Here the search runs over 11 crystals of four elements, seeking a formation energy of -0.863 eV/atom within 0.100 eV/atom. We compute one candidate at a time, with PBEsol in the unnamed code.

From earlier calculations, the candidates have these values of mean nearest-neighbour distance:

```
candidate           mean nearest-neighbour distance (Å)
Bi4AsIO4 (C2/m)                                   2.442
Zr3HfSi4C8 (Cm)                                   1.955
Sc2ZrPbO6 (P4/mmm)                                2.126
Ga2In2Sb3As (Pmm2)                                2.644
NaScBi2Sb2 (Pm)                                   3.107
ZrTi2NbSi8 (Cm)                                   2.510
WMo2TeO12 (P4)                                    1.852
Mg2SiGeN4 (I-4)                                   1.855
AlIn2Sb2P (P3m1)                                  2.589
Zn2SnTe2Se (Cm)                                   2.608
Ca2TiSnO6 (Pmm2)                                  2.007
```

Among crystals of four elements, a larger mean nearest-neighbour distance has mostly gone together with a higher formation energy in earlier results, and we use this to choose.

We start with NaScBi2Sb2, whose formation energy comes out as -0.338 eV/atom.

That is too high, so next we take a crystal with a smaller mean nearest-neighbour distance: Ga2In2Sb3As, whose mean nearest-neighbour distance is 2.644 Å. It gives -0.105 eV/atom.

Contrary to the rule of thumb, Ga2In2Sb3As takes us further from the target. The mean nearest-neighbour distance is clearly not the only factor, and the search goes on. To bring the value down, we pick ZrTi2NbSi8, whose mean nearest-neighbour distance of 2.510 Å is smaller. This yields -0.645 eV/atom.

From a straight line through the last two results, the target should lie at a mean nearest-neighbour distance of about 2.456 Å. Among the remaining crystals, Bi4AsIO4 is closest with 2.442 Å. Its result is -0.911 eV/atom.

The search is therefore over: this crystal meets the requirement.